This entry looks for an effective electron mass of 0.500 mₑ, to within 0.020 mₑ, among 11 crystals that contain indium, calculating one candidate at a time with PBEsol in VASP.

Earlier calculations already give the band gap of every candidate, listed below.

| candidate | structure | band gap (eV) |
|---|---|---|
| ScInN2 | I4_1/amd | 1.53 |
| Rb2InAgCl6 | Fm-3m | 0.76 |
| Al3In5N8 | C2/m | 1.16 |
| YScIn2O6 | R3 | 2.70 |
| CsInS3 | P2_1/c | 2.02 |
| ScInB2S6 | R-3 | 1.24 |
| Y3Sc2InN6 | P3m1 | 0.42 |
| AlGaIn6N8 | P3m1 | 0.32 |
| Al2GaIn2As5 | Imm2 | 0.51 |
| AlInB3N5 | Cm | 1.95 |
| Sc3GaIn3N7 | R3m | 0.55 |

For crystals that contain indium, past results show a larger band gap usually together with a larger effective electron mass. Candidates are picked accordingly.

Al3In5N8 is calculated first and gives 0.158 mₑ.

Below target, so the next pick is CsInS3, whose band gap, 2.02 eV, is larger. Result: 0.587 mₑ.

The linear estimate from the last two results is a band gap of about 1.85 eV. Of the crystals left, AlInB3N5, at 1.95 eV, is nearest, and it gives 0.494 mₑ.

Found it. This crystal meets the tolerance after three runs.